The goal is a strain normal to the plane of -1.01 % for GaBAs2 (P-4m2), within 0.20 %. We vary the biaxial strain in the (001) plane and calculate with MACE-MPA-0 in MACE 0.3.16. Calculations are available only at -2.4, -1.2, +1.2 and +2.4 %.

At +2.4 %, the result is -2.13 %.
The value so far is too low. Since a crystal that is stretched in a plane usually gets thinner across it, the next run uses +1.2 %. It gives -1.06 %.
This value is close enough to -1.01 %. The search is complete after two runs.